Using Quantum ESPRESSO with PBEsol, runs at several values of the pressure are made until the lattice parameter c of Zr4As4C (I4/mmm) is within 0.0100 Å of 21.2772 Å. Runs are available only at the following settings: 0, 0.5, 1 and 2 GPa.

A first run at 0 GPa yields 21.5686 Å. Going to 1 GPa is the natural next step, because the value is too high and pressure usually shortens the lattice parameters. The run at 1 GPa gives 21.4236 Å.

A linear estimate based on the last two runs suggests 2.01 GPa. Since 2 GPa is the nearest setting available, that is where the next run goes. It gives 21.2797 Å. That is within the tolerance, so the search ends here.